This example asks at which biaxial strain in the (111) plane the mean nearest-neighbour distance of TiRu (CsCl type) equals 2.670 Å, to within 0.004 Å. We answer it by calculations in GPAW with PBE. Calculations are available only at the following settings: 0, +1.2, +2.4 and +3.6 %.

Our starting point is +3.6 %, which gives 2.586 Å.

Since the first run already sat at one end of the range of settings and its value was too low, the remaining candidates all lie on one side of it. Of these, +1.2 % comes next, and it gives 2.639 Å.

If we draw a straight line through the last two results, it meets the target near −0.2 %. We run at 0 %, the closest setting available, and obtain 2.668 Å.

That is close enough to 2.670 Å, and the search stops after three runs.